To find out which biaxial strain in the (0001) plane brought the volume per atom of WS2 (P6_3/mmc) to 17.64 Å³ (within 0.03 Å³), I did a series of calculations in VASP 6.6.1 with PBE+D3(BJ). I was limited to runs at -0.5, 0, +0.5 and +1 %, so no intermediate settings were tried.

The first run, at 0 %, gave 17.41 Å³. Since stretching a crystal usually gives it more volume and the current value was too low, the next run went to +0.5 %. That run gave 17.56 Å³. A linear estimate from the previous two points gave about +0.77 %. I ran the nearest available setting, +1 %, which gave 17.71 Å³. I stopped once it was clear that no setting would work. +0.5 % and +1 % are neighbours, and their results enclosed 17.64 Å³, but neither came within the tolerance. A straight line through the two results crosses the target at about +0.77 %. The closest actual result was 17.71 Å³, for +1 %.